Which of the crystals of three elements comes closest to a target density

The question is which of 12 crystals of three elements has a density of 2.51 g/cm³, within 0.20 g/cm³. The density is calculated with PBE in VASP, one candidate at a time.

For all candidates, the mean atomic mass is known beforehand:

| candidate | structure | mean atomic mass (u) |
|---|---|---|
| GaInO3 | Pna2_1 | 46.51 |
| Al6AsP5 | R3 | 32.64 |
| In6AsP5 | P3m1 | 76.56 |
| In4AsP3 | P-43m | 78.39 |
| AlRuW | P3m1 | 103.96 |
| Na3PtO2 | P4_2/mnm | 49.34 |
| NdSbTe | P4/nmm | 131.20 |
| Al4P3N | P-43m | 26.86 |
| SnPb2Se3 | P-3m1 | 128.34 |
| MoTeSe | Pmn2_1 | 100.84 |
| NbSiC2 | Cm | 36.25 |
| Ge2SnPb | P3m1 | 117.79 |

The choice is guided by a trend seen in earlier results for crystals of three elements: a higher mean atomic mass mostly goes with a higher density. A first run on Na3PtO2 yields 4.76 g/cm³. Too high. Moving to a lower mean atomic mass, the next candidate is Al4P3N at 26.86 u, giving 2.52 g/cm³. It falls within the tolerance, so the crystal has been found.